**Matching a target minimum direct gap among crystals of three elements**

Here we search 13 crystals of three elements for a minimum direct gap of 5.30 eV, to within 0.20 eV. Each candidate is calculated in turn with HSEsol, using the unnamed code. Before these calculations, the crystal structures were relaxed with PBE. Here is the mean atomic mass of every candidate, which is known beforehand.

| candidate | mean atomic mass (u) |
|---|---|
| LiTaO3 (P4/mbm) | 47.2 |
| HfGeO4 (Cmmm) | 52.5 |
| GaInAs2 (P-4m2) | 83.6 |
| In2CdO4 (spinel) | 58.0 |
| Mg4ZnO5 (I4/m) | 24.3 |
| MgSnO3 (R-3) | 38.2 |
| ZnIn2O4 (spinel) | 51.3 |
| LiAgO (I4/mmm) | 43.6 |
| YAlO3 (cubic perovskite) | 32.8 |
| NbAlO4 (C2/m) | 30.6 |
| Hf3GeO8 (P4/mmm) | 61.3 |
| AlGa4As5 (I-4m2) | 68.0 |
| OsAsP (Pmn2_1) | 98.7 |

In earlier results for crystals of three elements, a smaller minimum direct gap mostly came with a higher mean atomic mass, so the mean atomic mass serves as a guide.

We start with MgSnO3. Its minimum direct gap comes out at 4.27 eV. The result is below the target. Moving to a lower mean atomic mass, we try Mg4ZnO5 (24.3 u), which gives 5.27 eV. This is the crystal we were looking for, found after two runs.